To find the biaxial strain in the (0001) plane at which the volume per atom of Ge2As2Te5 (P-3m1) is 26.136 Å³, within 0.040 Å³, I ran a series of calculations with LDA in CP2K. I should add that I can only run the calculations at -1.6, -0.8, 0, +0.8 and +1.6 % and at nothing in between.

The first run, at 0 %, gave 26.446 Å³. The value so far was too high, and since stretching a crystal usually gives it more volume, the next setting had to lie on the side that corrects this. I chose −1.6 %, which gave 26.065 Å³. The results at −1.6 % and 0 % lie on either side of the target, so I ran −0.8 %, which sits between them. It came out at 26.257 Å³. No setting reached the target in the end. −1.6 % and −0.8 % are neighbours among the available settings, and 26.136 Å³ lies between their results, yet neither result falls within the tolerance. The closer of the two is −1.6 %, with 26.065 Å³, and a straight line between them reaches the target at about −1.30 %.